Out of 9 crystals that contain tellurium, I wanted one whose density came to 7.6 g/cm³ within 0.1 g/cm³. I ran AM05 calculations in VASP 6.6.1, one candidate after another.

The mean atomic mass of each candidate was already known and is listed below.

```
candidate    structure  mean atomic mass (u)
PbTe         rock salt                 167.4
LaSbTe          P4/nmm                 129.4
MgTe          wurtzite                  76.0
ScTe         NiAs type                  86.3
ZrGeTe          P4/nmm                  97.2
PtTeSe            P3m1                 133.9
BeTe       zinc blende                  68.3
CdTe       zinc blende                 120.0
MoTe2         P6_3/mmc                 117.0
```

I relied on a trend seen in earlier results for crystals that contain tellurium: a higher mean atomic mass mostly came with a higher density. The first candidate was BeTe, and its density came out as 5.1 g/cm³. That was too low, so I took a crystal with a higher mean atomic mass next: MoTe2, with a mean atomic mass of 117.0 u. It gave 7.6 g/cm³. That was within the tolerance of the target, so this crystal was the one I was looking for.